Calculations with PBE in ABINIT are used to find the biaxial strain in the (0001) plane at which the band gap of ZnSiN2 (P3m1) comes to 0.734 eV, within 0.010 eV. The atomic positions and cell shapes were taken from PBEsol relaxations done beforehand. The available runs cover -0.75, 0, +0.75 and +1.5 % and nothing in between.

A first run at 0 % returns 0.773 eV.

To see which way the value moves after a first result that is too high, we add a run at +0.75 % and obtain 0.704 eV. The search ends without a match. The target, 0.734 eV, falls between the results for 0 % and +0.75 %, two adjacent settings, yet both miss it by more than the tolerance. The nearest result is 0.704 eV, from +0.75 %. Drawing a straight line between the two results puts the target at roughly +0.42 %.